**Al4SbAs3 (Pmm2): determination of the biaxial strain in the (100) plane required for a specified mean nearest-neighbour distance**

We require the biaxial strain in the (100) plane that brings the mean nearest-neighbour distance of Al4SbAs3 (Pmm2) to 2.480 Å (tolerance 0.002 Å). Runs were made with UPET at the PET-MAD-S 1.6 level. Runs are limited to -2.4, -1.6, -0.8 and 0 %, and no intermediate settings are available.

Starting at 0 %, the value obtained is 2.491 Å.

With the current result too high, the search moves to -0.8 %, because stretching a crystal usually moves its atoms apart. The new value is 2.479 Å. That is close enough to the target, and the search stops at this point.